## Si6SnC7 (R3m): setting band gap by strain along [1-100] under uniaxial stress

Si6SnC7 (R3m): the strain along [1-100] under uniaxial stress that gives a band gap of 1.853 eV within 0.001 eV is sought. Each run uses GFN1-xTB in tblite 0.8.0. Geometry came from a prior PBEsol relaxation. The available settings are -3, -1.5, 0, +1.5 and +3 %, and no others can be run.

The starting run, at 0 %, yields 1.840 eV.

The value is below target. To find the direction, a second run at +1.5 % gives 1.851 eV.

Continuing past the last setting, +3 % gives 1.856 eV.

The search ends without a match. The target of 1.853 eV falls between the results for +1.5 % and +3 %, two neighbouring settings, and both miss the tolerance. +1.5 % comes closest, with 1.851 eV. Linear interpolation puts the target near +2.1 %.

All runs described above are listed below in the order they were made.

```
strain (%)  band gap (eV)
0                   1.840
1.5                 1.851
3                   1.856
```